Using tblite 0.8.0 with GFN1-xTB, we locate the strain along [100] under uniaxial stress at which AlGa3AsP3 (Amm2) reaches a volume per atom of 22.520 Å³ to within 0.030 Å³. The available settings are limited to -2.4, -1.2, 0, +1.2 and +2.4 %.

We start at +2.4 % and obtain 22.656 Å³.

We know that stretching a crystal usually gives it more volume. As the present value is too high, the search continues with +1.2 % and obtains 22.538 Å³.

This value is within the tolerance, which ends the search.